At which share of In replaced by Pb does In2Ru (P4/mmm) reach a volume per atom of 20.777 Å³, to within 0.100 Å³? This is settled by PET-OMAD-S calculations run in UPET 0.3.1. Of all possible settings, only 0, 25, 50, 75 and 100 % can be used in a run.

At 75 %, the first calculation returns 22.798 Å³. That is too high, and one run does not show which way to move, so a second run goes at 100 %. It gives 23.591 Å³. A straight line through the last two runs reaches the target near 11 %. The nearest available setting is 0 %, which gives 20.761 Å³. Close enough to 20.777 Å³. Done after three runs.